# Finding the share of S replaced by Se that sets the density of S (Pm-3m)

For S (Pm-3m), the share of S replaced by Se is adjusted until the density comes to 4.1 g/cm³, within 0.1 g/cm³. The density is calculated with LDA in VASP. Runs are available only at 0, 25, 50, 75 and 100 %.

The search starts at 50 %. The result is 4.9 g/cm³.
This is above the target. A second run at 75 % is needed to see the trend. It gives 5.6 g/cm³.
The last two runs, joined by a straight line, point to about 21 %. The next run is at 25 %, the nearest setting. It gives 4.1 g/cm³.
The target of 4.1 g/cm³ is reached within the tolerance. The search ends here after three runs.